Using PET-OMat-S in UPET 0.3.1, we look for the pressure at which YAlO3 (R-3) reaches a volume per atom of 11.37 Å³, allowing a deviation of 0.03 Å³. Runs exist for 0, 2, 4 and 8 GPa and for no other settings, so the question has to be answered on this grid.

We start at 0 GPa and obtain 11.51 Å³.

As pressure lowers the volume per atom, and the present value is too high, the search moves towards 2 GPa. With this setting we obtain 11.38 Å³. This result is close enough to the target of 11.37 Å³, and the search stops after two runs.